Finding a target phonon-limited resistivity at 300 K for LaS (rock salt) by varying the biaxial strain in the (001) plane

Here we search for the biaxial strain in the (001) plane that gives LaS (rock salt) a phonon-limited resistivity at 300 K of 16.02 μΩ cm, with a tolerance of 0.10 μΩ cm, by running PBEsol calculations in the unnamed plane-wave code. Runs are available at 0, +1, +2 and +3 % and at no other settings.

We start at 0 % and get 14.39 μΩ cm.
The value from the first run, made at the end of the range, is too low. The remaining settings all lie on one side, so +2 % comes next. It yields 15.95 μΩ cm.
We are now close enough to the target of 16.02 μΩ cm, and the search is complete after two runs.